Biaxial strain in the (001) plane as a handle on the volume per atom of ZrHfTa2Se8 (P2/m)

The question here is which biaxial strain in the (001) plane brings the volume per atom of ZrHfTa2Se8 (P2/m) to 25.08 Å³, with a tolerance of 0.08 Å³. The runs were done with r2SCAN+D3(BJ) in VASP 6.6.1. Only the settings 0, +1.5, +3 and +4.5 % are available for runs.

We start at +1.5 % and obtain 24.02 Å³. Our value is too low. It is known that stretching a crystal usually gives it more volume. Following that, we try +3 % and obtain 24.56 Å³. A linear estimate from the last two runs puts the target near +4.4 %. We run at +4.5 %, the closest setting available, and get 25.09 Å³. The result lies within the tolerance, and the search is done after three runs.